Which biaxial strain in its plane brings the ionisation energy of V2O5 (single layer) to 8.69 eV? We accept anything within 0.01 eV. To find out, we run PBE in Quantum ESPRESSO. The catch is that runs exist for -0.75, 0, +0.75 and +1.5 % and for nothing in between.

Start with +0.75 %. The value comes out at 8.72 eV. The result is too high. We need a second point to see the trend. At 0 % we get 8.77 eV.

A linear estimate from the last two points puts the target near +1.20 %. We run at +1.5 %, the closest available setting. That gives 8.69 eV. That result falls inside the tolerance. The search ends here, with three runs in total.